For CaMgC2O6 (R-3), the pressure is varied until the Debye temperature reaches 620.55 K within 2.00 K. Each run is a PBEsol calculation in VASP. The data set covers 0, 4, 8 and 12 GPa and no intermediate settings.

First, at 0 GPa: 603.14 K. A first run at the edge of the range gave a value that was too low. Because settings remain on one side only, 8 GPa is tried next. It gives 635.41 K. A straight line through the last two runs reaches the target at about 4.3 GPa. The nearest available setting is 4 GPa, which gives 621.85 K. That result is close enough to 620.55 K, and the search stops after three runs.